Adjusting the share of Ge replaced by P to obtain a target distance to the site's neighbours for GeSn (Pm)

The aim was to find the share of Ge replaced by P at which the distance to the site's neighbours of GeSn (Pm) reached 2.5537 Å within 0.0050 Å. This was determined from PET-OMat-S calculations in UPET 0.3.1. The grid of settings comprised 0, 6.25, 12.5 and 25 % only.

The search began at 6.25 %, where the value was 2.6022 Å. Since the value was above the target and one run gave no indication of direction, a second calculation was performed at 25 %, yielding 2.5508 Å. This lay close enough to the target of 2.5537 Å, and the search stopped after two runs.